Finding the biaxial strain in the (010) plane that gives HfO2 (Pnma) a set band gap

We sought the biaxial strain in the (010) plane at which the band gap of HfO2 (Pnma) reached 3.562 eV to within 0.030 eV, using PBE calculations in VASP. The available runs covered -2, -1, 0, +1 and +2 % and no other settings.

Starting at +1 %, we obtained 3.248 eV.

As the value was too low and the direction unclear, we made a second run at -1 %. The result was 3.580 eV. This was within the tolerance, and the search ended after two runs.